The aim is to find, among 16 crystals of space group Cm, one with a density of 3.5 g/cm³ within 0.1 g/cm³. Candidates are calculated one by one using GFN1-xTB in tblite. The mean atomic mass of each candidate is already known and is listed below.

| candidate | mean atomic mass (u) |
|---|---|
| Al2GaBAs4 | 54 |
| AlGa6SbAs6 | 73 |
| Si8GeSn2C | 46 |
| Si5Ge2Sn | 51 |
| Ge13Sn3 | 81 |
| Al5InAs2P4 | 44 |
| AlGa7As7P | 67 |
| ZrNbMo4S12 | 53 |
| SiGe2Sn3 | 88 |
| Al6Ga2SbP7 | 40 |
| Al5AsP4 | 33 |
| Ga7InAs3P5 | 61 |
| Si5Ge3 | 45 |
| Al5BP6 | 28 |
| Si5GeC4 | 26 |
| ScAlGa6In4N12 | 47 |

Earlier results for crystals of space group Cm show that those with a higher mean atomic mass mostly have a higher density, and this guides the choice of the next candidate. The first candidate is SiGe2Sn3, with a calculated density of 5.3 g/cm³. The result lies above the target. We therefore move to a lower mean atomic mass and try Al2GaBAs4 (54 u), which gives 4.5 g/cm³. Too high. The next choice is Al6Ga2SbP7, whose mean atomic mass of 40 u is lower, and it yields 3.0 g/cm³. A linear estimate from the last two results suggests a mean atomic mass of roughly 45 u. The nearest remaining candidate is Si5Ge3, at 45 u, which yields 3.1 g/cm³. The result lies below the target. We therefore move to a higher mean atomic mass and try Si5Ge2Sn (51 u), which gives 3.6 g/cm³. That matches the target within the tolerance, and the search stops.